In this example, the biaxial strain in the (0001) plane is sought at which the volume per atom of MgSO (R3m) reaches 14.38 Å³, within 0.03 Å³. The question is answered by calculations with optB86b-vdW in VASP. The choice of settings is limited, since a run can be set up only at -0.8, 0, +0.8 and +1.6 %.

The search is started at 0 %, where 14.54 Å³ is obtained.

So far the result is too high. It is known that stretching a crystal usually gives it more volume. Accordingly, -0.8 % is tried next, and 14.36 Å³ is obtained.

The required accuracy has been reached, and the search is finished with two runs.